Dependence of the minimum direct gap of SiO2 (I-42d) on the shear strain between [100] and [001]

At what shear strain between [100] and [001] does the minimum direct gap of SiO2 (I-42d) come to 6.35 eV, within 0.02 eV? To find out, calculations were run with LDA in GPAW. Structural relaxation was done separately, with HSE06, before the properties were calculated. Calculations are available only at the settings 0, +2.25, +4.5 and +6.75 %.

The first run, at +2.25 %, gives 6.59 eV. This is too high. A single run does not show which way the setting should move, so a second run is made at +4.5 %. It gives 6.47 eV. A linear estimate from the last two results places the target near +6.8 %. The closest setting that can be used is +6.75 %, and it yields 6.35 eV. That result is within the tolerance, and the search is complete after three runs.